## Finding the thickness of a film with (110) faces at which LiPS3 (C2/m) reaches the wanted band gap

For LiPS3 (C2/m), the aim is to find the thickness of a film with (110) faces at which the band gap becomes 3.768 eV, within 0.010 eV. This was done with PBE0@PBE, using GPAW. The relaxation of the structures was done separately, with PBE, before these calculations. I should say that runs are possible at 5.6, 11.3, 16.9 and 22.5 Å and at nothing in between.

At 16.9 Å, the first calculation gave 3.841 eV.

This is above the target, but a single run doesn't show which way to move. A second run at 22.5 Å gave 3.771 eV. This result is close enough to 3.768 eV, so no further runs are needed. The search took two runs in total.